Using SevenNet-0 in SevenNet 0.13.0, we calculate the mean nearest-neighbour distance of 12 crystals that contain oxygen one by one until a value of 1.92 Å, within 0.02 Å, is found. As a guide, the following table lists the known mean atomic mass of each candidate.

| candidate | structure | mean atomic mass (u) |
|---|---|---|
| Al2O3 | Pbcn | 20.4 |
| ZnWO4 | P2/c | 52.2 |
| KYZr2O6 | Amm2 | 40.6 |
| SiO2 | Cc | 20.0 |
| SrCa4O5 | C2/m | 32.8 |
| Ba2NiMoO6 | Fm-3m | 52.5 |
| KLaTi2O6 | P4/mmm | 37.0 |
| ZrHfO4 | P4/mmm | 55.6 |
| CsOs2O6 | Fd-3m | 67.7 |
| Mg3CdSiSnO8 | R3m | 32.9 |
| Ba2SrSn3O9 | P4/mmm | 57.5 |
| LiCoPO4 | Pnma | 23.0 |

The search is guided by a trend seen in earlier results for crystals that contain oxygen, namely that those with a higher mean atomic mass mostly also have a larger mean nearest-neighbour distance.

The first candidate is Ba2SrSn3O9. Its mean nearest-neighbour distance is 2.25 Å.

Since the value is too high, we choose Mg3CdSiSnO8, which has a lower mean atomic mass of 32.9 u. The calculation yields 1.91 Å.

Since the result falls within the tolerance, the search ends with this crystal.